The target is an elastic constant C11 of 102 GPa, with a tolerance of 20 GPa. There are 12 crystals of three elements to choose from. Each elastic constant C11 comes from a MACE-MPA-0 calculation in MACE.

The table below lists the volume per atom of each candidate. These values come from earlier calculations.

```json
[
  {"candidate": "MgGeO3 (R32)", "volume per atom (Å³)": 10.0},
  {"candidate": "Lu2SeO2 (P-3m1)", "volume per atom (Å³)": 16.2},
  {"candidate": "Ti7VC4 (R3m)", "volume per atom (Å³)": 13.0},
  {"candidate": "In5P4N (R3m)", "volume per atom (Å³)": 24.4},
  {"candidate": "Fe6NiCu (P4/mmm)", "volume per atom (Å³)": 11.9},
  {"candidate": "TaMoN2 (P-6m2)", "volume per atom (Å³)": 10.5},
  {"candidate": "TaV2N3 (P-6m2)", "volume per atom (Å³)": 9.5},
  {"candidate": "Sc3TlB (Pm-3m)", "volume per atom (Å³)": 20.3},
  {"candidate": "Nb2RuC (P6_3/mmc)", "volume per atom (Å³)": 14.1},
  {"candidate": "TiNiSi (P4/nmm)", "volume per atom (Å³)": 13.4},
  {"candidate": "NaNbO3 (cubic perovskite)", "volume per atom (Å³)": 12.9},
  {"candidate": "ReMoB2 (I4_1md)", "volume per atom (Å³)": 10.2}
]
```

Among crystals of three elements, a larger volume per atom usually goes with a lower elastic constant C11. The search uses this to pick the next candidate. For TaMoN2, the first candidate, the elastic constant C11 is 580 GPa. This lies above the target. Next is In5P4N, whose volume per atom is larger, at 24.4 Å³. Its result is 114 GPa. The result is within the tolerance of the target. This crystal is the answer, found after two runs.